## Biaxial strain in the (111) plane as a control parameter for the volume per atom of CeO2 (fluorite)

The target is a volume per atom of 13.051 Å³ for CeO2 (fluorite), with an accepted deviation of 0.020 Å³. The required biaxial strain in the (111) plane is found from a series of PBEsol calculations in GPAW. Only the settings -2, -1, 0, +1 and +2 % are available for runs.

The first run is made at 0 % and gives 13.156 Å³. The value obtained so far is too high. Since stretching a crystal usually gives it more volume, the next run is made with -1 %, which gives 13.042 Å³.

The target is thereby met within the tolerance, so no further runs are made. The setting at which exactly 13.051 Å³ would be reached is estimated at about -0.92 % by interpolating between the runs.